Finding the strain along a shortest lattice vector under uniaxial stress that gives PtSnSeS3 (single layer) a wanted minimum direct gap

Using PBE in VASP 6.6.1, the minimum direct gap of PtSnSeS3 (single layer) is calculated at several values of the strain along a shortest lattice vector under uniaxial stress until it comes to 1.527 eV, within 0.010 eV. The available settings are 0, +1.5, +3 and +6 %. Runs at other values are not possible.

A first calculation at +1.5 % gives 1.579 eV.

The value is above the target. With a single point the direction is not yet known, so we try +3 % next and get 1.528 eV. This is within the tolerance, so the search stops here.